Which biaxial strain in the (010) plane yields a density of states near the Fermi level of 0.34 states/eV per atom (within 0.01 states/eV per atom) for TiSi (Pnma)? We answer with PBEsol calculations in GPAW 26.7.0. The set of possible settings consists of -1.5, 0, +1.5 and +3 % and nothing in between.

At 0 %, the first calculation yields 0.30 states/eV per atom. The result lies below the target. To find the direction, we run at +1.5 %, which yields 0.34 states/eV per atom. The result meets the target 0.34 states/eV per atom within the tolerance, and we stop here after two runs.